My question here is which of 10 crystals that contain strontium reaches a shear modulus of 17.83 GPa, with a tolerance of 0.60 GPa. I answered it by calculating candidates one after another with r2SCAN+D3(BJ) in VASP. Earlier calculations provide the formation energy of every candidate, and I collect them here.

| candidate | structure | formation energy (eV/atom) |
|---|---|---|
| Sr4SeS3 | Pm-3m | -2.51 |
| SrTe | rock salt | -2.06 |
| SrH2 | fluorite | -0.66 |
| SrSe | rock salt | -2.41 |
| SrO | rock salt | -3.08 |
| SrS | rock salt | -2.55 |
| Sr4Se3S | Pm-3m | -2.43 |
| BaSrTl4O4 | P2/m | -1.62 |
| Sr2Si | antifluorite | -0.47 |
| SrCaH4 | P4/mmm | -0.65 |

For crystals that contain strontium, previous results indicate that the shear modulus is mostly lower when the formation energy is higher. This tells me which candidate to take next. The search starts with SrSe. Its shear modulus is 31.02 GPa. The result is above the target. Moving to a higher formation energy, I took BaSrTl4O4, at -1.62 eV/atom, which gives 17.46 GPa. This crystal is the one sought, and two runs were enough to find it.